# Searching among crystals of space group C222 for a prescribed minimum optical phonon frequency

This section follows a search among 11 crystals of space group C222 for a minimum optical phonon frequency of 38.7 cm⁻¹, within 3.0 cm⁻¹, in which the candidates are calculated one at a time with PET-OMat-S in UPET. As a starting point, the following table lists the bulk modulus for each candidate, as known from earlier calculations.

```json
[
  {"candidate": "Ta2NbSi6", "bulk modulus (GPa)": 178.41},
  {"candidate": "ZrTaV2Si8", "bulk modulus (GPa)": 159.62},
  {"candidate": "Hf3NbSi8", "bulk modulus (GPa)": 142.87},
  {"candidate": "W2MoSi6", "bulk modulus (GPa)": 207.47},
  {"candidate": "NiAgSn8", "bulk modulus (GPa)": 44.60},
  {"candidate": "ZrTa2Si6", "bulk modulus (GPa)": 161.38},
  {"candidate": "Al2SbAs", "bulk modulus (GPa)": 57.41},
  {"candidate": "Zr2TaGe6", "bulk modulus (GPa)": 121.85},
  {"candidate": "Hf3VSi8", "bulk modulus (GPa)": 141.82},
  {"candidate": "Hf3TaSi8", "bulk modulus (GPa)": 146.07},
  {"candidate": "HfTa2VO8", "bulk modulus (GPa)": 153.28}
]
```

For crystals of space group C222, earlier results suggest a simple guide: a higher bulk modulus usually comes with a higher minimum optical phonon frequency. The choice of candidates follows this rule.

For the first candidate, Zr2TaGe6, the minimum optical phonon frequency is found to be 81.9 cm⁻¹.

This is too high, so a crystal with a lower bulk modulus comes next: Al2SbAs, whose bulk modulus is 57.41 GPa. It gives 70.9 cm⁻¹.

As the last result is too high, we move to NiAgSn8, whose bulk modulus is lower at 44.60 GPa, and obtain 34.0 cm⁻¹.

Taken together, the results so far and the rule that guided the search place the wanted crystal at a bulk modulus between 44.60 GPa and 57.41 GPa. None of the candidates not yet computed falls within that interval, so the search ends here without a match. The closest result was that of NiAgSn8, at 34.0 cm⁻¹.